The target is a mean nearest-neighbour distance of 2.5335 Å (within 0.0070 Å) for In2SbP (P-4m2). Calculations with PBE+D3(BJ) in CP2K 2026.2 locate the required share of In replaced by Ga. Runs are available at 0, 25, 50, 75 and 100 % and at no intermediate values.

At 100 %, the initial calculation yields 2.4709 Å. Starting from the outermost setting produced a result that was too low. This leaves one side of the range, and 75 % is tried next, giving 2.4929 Å. Following a straight line through the latest pair of runs points to roughly 29 %. The calculation at 25 % returns 2.5484 Å. The linear estimate from the last two runs is about 38 %. At 50 %, nearest to it, the result is 2.5318 Å. This value is within the tolerance, and the search stops here after four runs.

In order of execution, the calculations discussed above are as follows.

```
share replaced (%)  mean nearest-neighbour distance (Å)
100                                              2.4709
75                                               2.4929
25                                               2.5484
50                                               2.5318
```